## Tuning the density of MgTi2GeO6 (R3) by biaxial strain in the (11-20) plane

This search concerned the biaxial strain in the (11-20) plane needed for MgTi2GeO6 (R3) to reach a density of 4.258 g/cm³, within 0.010 g/cm³. The density was calculated with PBEsol, using VASP. Runs could be performed only at -3, -1.5, 0, +1.5 and +3 %.

At -1.5 %, the first run gave 4.478 g/cm³.
At this stage the result was too high. It is known that stretching a crystal usually lowers its density, so the search moved to 0 %. There the value was 4.409 g/cm³.
A linear estimate from the last two runs put the target at about +3.3 %, so the next run was made at the nearest available setting, +3 %. It gave 4.263 g/cm³.
That value was close enough to 4.258 g/cm³, and no further runs were made. In total the search took three runs.

All runs described above are listed below in the order in which they were carried out.

```
strain (%),density (g/cm³)
-1.5,4.478
0,4.409
3,4.263
```